For Li2TiF6 (P4_2/mnm), the thickness of a film with (001) faces is to be found at which the ionisation energy equals 8.371 eV to within 0.004 eV. The question is answered by calculations with PBEsol, using VASP 6.6.1. No settings other than 4.5, 8.9, 13.4 and 17.8 Å were considered in the calculations.

First, a run at 4.5 Å is performed, giving 8.402 eV. A value that was too high was obtained in the first run, which used one of the two extreme settings. The remaining candidates all lay on one side, and 8.9 Å was taken next. The result was 8.373 eV. The target 8.371 eV is thereby reached within the tolerance, and no further runs were made.